Exercise: find the pressure for which the mean nearest-neighbour distance of MgZn2SnO4 (P-42m) equals 2.0597 Å to within 0.0050 Å. We use PBE, as implemented in SIESTA. The calculations are limited to the settings 0, 4, 8 and 12 GPa.

Step 1: run at 0 GPa. The value is 2.0696 Å. We have a value that is too high. It is known that pressure usually brings the atoms closer together. That points the search toward 8 GPa. With 8 GPa we obtain 2.0223 Å. The results at 0 GPa and 8 GPa bracket the target. The next run is at 4 GPa, between the two. This gives 2.0454 Å. Look at the neighbouring settings 0 GPa and 4 GPa. Their results bracket 2.0597 Å. Both miss the tolerance. The best available choice is 0 GPa, at 2.0696 Å. Interpolating linearly gives an estimate of about 1.6 GPa.